# Finding the thickness of a film with (10-11) faces at which LiNbO3 (R-3) reaches a target ionisation energy

For LiNbO3 (R-3), we look for the thickness of a film with (10-11) faces that gives an ionisation energy of 7.205 eV within 0.004 eV. Each run is a calculation with PBE in SIESTA. Each run must use one of the following settings: 4.3, 8.7, 13 and 17.3 Å.

Starting at 8.7 Å, the value comes out as 7.118 eV. The value is below the target, and one run alone does not indicate the direction of change. A second run at 13 Å gives 7.205 eV. This agrees with the target of 7.205 eV within the tolerance, which concludes the search after two runs.